The aim was a lattice parameter c of 17.890 Å for In6SbAs2P3 (P-4m2), within 0.030 Å, by adjusting the pressure. All runs were PBEsol calculations in GPAW. I should mention that I'm limited to 0, 2, 4, 6 and 8 GPa, and runs at any other setting aren't possible.

At 6 GPa, the starting point, the result was 17.586 Å. Because pressure usually shortens the lattice parameters, a value that is too low tells you which side of the range to search. I therefore went to 2 GPa and got 17.909 Å. That falls within the tolerance, so no further runs were needed.